## Finding a target formation energy among crystals that contain magnesium

Which of 8 crystals that contain magnesium has a formation energy of -2.82 eV/atom, within 0.07 eV/atom? The formation energy is calculated for one candidate at a time, with PBEsol in Quantum ESPRESSO. For each candidate, the volume per atom has already been calculated. These values are collected in the following table.

| candidate | volume per atom (Å³) |
|---|---|
| MgAg2GeSe4 (I-42m) | 25.30 |
| MgSiAs2O8 (Amm2) | 11.27 |
| Mg3BiH3 (Pm-3m) | 21.13 |
| Mg2ZnCdO4 (P4mm) | 10.59 |
| Mg3As2 (Pn-3m) | 23.43 |
| Mg2SiO4 (spinel) | 9.43 |
| MgAu2SiSe3S (Cm) | 23.10 |
| MgHg4Te4Se (R3m) | 33.30 |

Among crystals that contain magnesium, a larger volume per atom has mostly been found together with a higher formation energy in earlier results. The search makes use of this.

For MgAu2SiSe3S, taken first, the result is -0.39 eV/atom.

Since the value lies above the target, Mg2ZnCdO4 follows, with its smaller volume per atom of 10.59 Å³. It yields -1.92 eV/atom.

The result exceeds the target. The next candidate therefore has a smaller volume per atom: Mg2SiO4 (9.43 Å³), which gives -2.85 eV/atom.

Since this is within the tolerance, this crystal is the one that was looked for.